**Finding the pressure that gives WSe2 (P6_3/mmc) a chosen band gap**

We want to know the pressure at which WSe2 (P6_3/mmc) has a band gap of 0.80 eV, to within 0.01 eV. The runs below were done with LDA (VWN) in FLEUR MaX-R8.1. The structures used here are not relaxed with the same method. They were relaxed earlier with rev-vdW-DF2. Calculations are available only at the following settings: 0, 2, 4 and 6 GPa.

A first calculation at 6 GPa yields 0.64 eV. With the first run at the edge of the range and its value too low, there is just one direction left. We continue with 4 GPa and obtain 0.72 eV. A straight line through the last two runs reaches the target at about 2.0 GPa. The nearest setting available is 2 GPa, which gives 0.80 eV. Since this is within the tolerance, the search is complete.

The following table gathers the runs discussed above and keeps the order in which they were made.

| pressure (GPa) | band gap (eV) |
|---|---|
| 6 | 0.64 |
| 4 | 0.72 |
| 2 | 0.80 |